# Screening of crystals of three elements for a specified mean nearest-neighbour distance

Which of the 12 crystals of three elements has a mean nearest-neighbour distance of 2.97 Å, within 0.04 Å? To answer this, candidates were calculated one after another with LDA+U in VASP. The mean atomic mass of every candidate is known in advance and is given in the following table.

| candidate | structure | mean atomic mass (u) |
|---|---|---|
| SrMnO3 | P6_3/mmc | 38 |
| WTeO6 | P4mm | 51 |
| RbCdF3 | cubic perovskite | 51 |
| Zr3TiO8 | C222 | 37 |
| Sc2Ti2Se7 | C2/m | 67 |
| TiWO5 | I4mm | 45 |
| LaPtBi | half-Heusler | 181 |
| GaCuS2 | R-3m | 49 |
| HfWO5 | I4mm | 63 |
| DyPtBi | half-Heusler | 189 |
| MnNiF4 | Cmmm | 32 |
| ZrTiO4 | I-4m2 | 34 |

The selection relied on a trend seen in earlier results for crystals of three elements, in which a higher mean atomic mass usually accompanies a larger mean nearest-neighbour distance.

The search started with SrMnO3, yielding 2.04 Å. The result lies below the target. The next candidate, LaPtBi, has a higher mean atomic mass (181 u) and gave 2.95 Å. As the value lies within the tolerance, this is the crystal sought, found after two runs.